### Searching crystals that contain boron for a wanted density

Here we search among crystals. There are 10 crystals that contain boron to choose from. We want a density of 4.0 g/cm³ (within 0.1 g/cm³). Each calculation uses MACE with MACE-MPA-0 and covers one candidate. Below is the known mean atomic mass of each candidate.

```
candidate     structure  mean atomic mass (u)
CsRbNa4B2O6        Pmm2                 30.57
Sr2MgB2O6          C2/m                 28.83
LaB5P              P4mm                 31.99
KNa7B4O10            P1                 18.33
Al2B2AsN3          Amm2                 24.07
NbV2B2C           P-3m1                 38.07
Ca3BAsO3       P6_3/mmc                 31.75
Ga3B2SbAs3N3       P31m                 51.61
Sc2BN3             P3m1                 23.79
ReMoB2           I4_1md                 75.95
```

Among crystals that contain boron, a higher mean atomic mass mostly goes with a higher density. This guides our choice.

The first candidate is KNa7B4O10. Its density comes out at 2.5 g/cm³. Since the value is too low, a crystal with a higher mean atomic mass is chosen next. This is Sr2MgB2O6, with 28.83 u, and it gives 4.1 g/cm³. So this is the crystal that matches the target of 4.0 g/cm³. The search ends.